### Locating a wanted change in volume per atom among bismuth-doped crystals

Calculations with PET-OMAD-S in UPET search 14 bismuth-doped crystals for a change in volume per atom of 1.15 %, within 0.10 %, one candidate at a time.

Earlier calculations give the distance to the site's neighbours of each candidate, as the table below lists.

| candidate | crystal structure | defect | mean distance to neighbours (Å) |
|---|---|---|---|
| Sn3TeSe2 | P-3m1 | Bi-doped, cell of 24 atoms | 3.0853 |
| Zr2TaNbN4 | Pmm2 | Bi-doped, cell of 32 atoms | 2.3797 |
| SnPb3Te4 | R3m | Bi-doped, cell of 32 atoms | 3.1917 |
| Cu2ZnSnSe4 | I-42m | Bi-doped, cell of 32 atoms | 2.6829 |
| Si | C2/m | Bi-doped, cell of 32 atoms | 2.6783 |
| TlAgTe | Pnma | Bi-doped, cell of 24 atoms | 2.8914 |
| MgSnAsP | I2_12_12_1 | Bi-doped, cell of 32 atoms | 2.6972 |
| Hg2TeS | R3m | Bi-doped, cell of 28 atoms | 2.8574 |
| Si5Ge | P-3m1 | Bi-doped, cell of 36 atoms | 2.6382 |
| BeTe | wurtzite | Bi-doped, cell of 36 atoms | 2.4454 |
| Li3Pb | Fm-3m | Bi-doped, cell of 32 atoms | 2.8561 |
| Si2GeC | Cm | Bi-doped, cell of 32 atoms | 2.6942 |
| HgZnTe2 | I-42d | Bi-doped, cell of 32 atoms | 2.7208 |
| MgZn3O4 | Amm2 | Bi-doped, cell of 32 atoms | 2.2538 |

Earlier results for bismuth-doped crystals show that those with a larger distance to the site's neighbours mostly have a smaller change in volume per atom, and this guides the choice of the next candidate.

The first candidate is Bi-doped Li3Pb, and its change in volume per atom is 0.17 %. The value lies below the target, and Bi-doped Si, with a smaller distance to the site's neighbours of 2.6783 Å, comes next. The calculation yields 2.58 %. From the last two results, a linear estimate places the target at a distance to the site's neighbours of about 2.7838 Å. We choose Bi-doped HgZnTe2, whose distance to the site's neighbours of 2.7208 Å is nearest, and obtain 0.33 %. Since the value is too low, the search moves to Bi-doped Cu2ZnSnSe4, whose distance to the site's neighbours is smaller at 2.6829 Å. Its result is 1.66 %. The value lies above the target, and Bi-doped MgSnAsP, with a larger distance to the site's neighbours of 2.6972 Å, comes next. The calculation yields 1.08 %. This meets the target of 1.15 %, so this crystal is the one sought.